For SiGe (Pmma), which biaxial strain in the (100) plane brings the strain normal to the plane to 0.66 %, within 0.10 %? Each trial is a Tersoff calculation in LAMMPS. The available settings are -2.4, -1.2, +1.2 and +2.4 %. There are no runs at any other setting.

First run, at +1.2 %: −0.66 %.

We know that a crystal that is stretched in a plane usually gets thinner across it. With the current value too low, that points to −1.2 %, and the run there gives 0.66 %. This lies within the tolerance of the target, and the search is done.